# Finding the strain along [111] under uniaxial stress that gives MgO (rock salt) a target volume per atom

This page tracks a search for the strain along [111] under uniaxial stress that brings the volume per atom of MgO (rock salt) to 9.394 Å³ within 0.008 Å³, with each run done in GPAW 26.7.0 at the WC level. The calculations can only be carried out at 0, +0.75, +1.5 and +2.25 %, so the answer has to come from among these settings.

At +2.25 %, the first calculation yields 9.550 Å³.
Our current value is too high. Physics points the way here: stretching a crystal usually gives it more volume. Following that, we moved to +0.75 % and obtained 9.446 Å³.
The linear estimate from the last two runs is about 0.00 %. The closest setting we can use is 0 %, which yields 9.396 Å³.
This lies within the tolerance of the target, so the search ends here, after three runs.